Task: find the uniaxial strain along z at which the shortest interatomic distance of WSi2 (I4/mmm) reaches 2.626 Å, within 0.004 Å. Calculations with PBE in the unnamed code answer this. The answer must come from runs at -3, -2.5, -2, -1.5, -1, -0.5, 0, +0.5, +1, +1.5, +2, +2.5 and +3 %, since these are the only settings that can be computed.

The first run, at -1 %, gives 2.581 Å.
The current value is too low, and stretching a crystal usually moves its atoms apart. The search therefore moves to 0 %. The result there is 2.605 Å.
A straight line through the last two runs reaches the target near +0.87 %. The nearest available setting, +1 %, gives 2.628 Å.
With this result inside the tolerance, the search ends. It took three runs.